## Candidates for a target elastic constant C11 among crystals of space group P-43m

Which of 11 crystals of space group P-43m has an elastic constant C11 of 148.4 GPa within 8.0 GPa? Candidates are calculated one at a time with r2SCAN in the unnamed code.

For each candidate, volume per atom is already available from earlier calculations:

```
candidate	volume per atom (Å³)
Ta4GeC3	16.13
Al4PN3	12.60
Al4SbAs3	24.44
Li3CrS4	25.61
Si7Sn	21.74
In4PN3	17.84
Fe7RhRe4Si4	12.15
Ga4PN3	13.36
B4PN3	7.33
SiSn3C4	14.42
GePb4C3	21.75
```

Guide for crystals of space group P-43m: a larger volume per atom mostly means a lower elastic constant C11, according to earlier results.

Starting with Ta4GeC3, the calculated elastic constant C11 is 262.8 GPa. To bring the value down, a crystal with a larger volume per atom is taken: GePb4C3, at 21.75 Å³. Its result is 106.7 GPa. From a straight line through the two latest results, the target corresponds to a volume per atom of about 20.25 Å³. The next candidate is Si7Sn, at 21.74 Å³, with a result of 147.8 GPa. This crystal is the one sought. The search is complete.